**Tuning of InPS4 (I-4) toward a target lattice parameter c by means of the pressure**

For InPS4 (I-4), the pressure is sought at which a lattice parameter c of 9.096 Å is obtained, with a tolerance of 0.008 Å. All runs were carried out with PBE in VASP. The set of settings for which runs are possible is limited to 0, 1, 2, 3 and 4 GPa.

The initial run is performed at 4 GPa and gives 8.981 Å. The last value was found to be too low. This points to the side of 2 GPa, because pressure usually shortens the lattice parameters, and a value of 9.060 Å was obtained with that setting. A straight line through the last two results reaches the target at about 1.1 GPa. The nearest available setting, 1 GPa, gives 9.098 Å. The result therefore agrees with the target of 9.096 Å within the tolerance, so no further runs were made. In total, three runs were required.

All runs described above are listed in the following table in the order in which they were performed.

```
pressure (GPa)  c (Å)
4               8.981
2               9.060
1               9.098
```